For ZrN (rock salt), the question is at which share of N replaced by C the density reaches 6.6 g/cm³, within 0.1 g/cm³. Calculations with rev-vdW-DF2 in VASP answer it one run at a time. It helps to keep in mind that the calculations cover just 0, 25, 50, 75 and 100 %, and nothing beyond these settings.

The search opens at 25 %, with a result of 7.1 g/cm³.

The value is above the target, but from one run we cannot yet tell which way the setting should change. A second run at 0 % gives 7.3 g/cm³.

The wrong direction, as it turned out. A run at 75 %, on the other side, yields 6.8 g/cm³.

Still short of the target, we push on to 100 %. The run there yields 6.6 g/cm³.

The value now falls within the accepted range around the target, so the search is complete after four runs.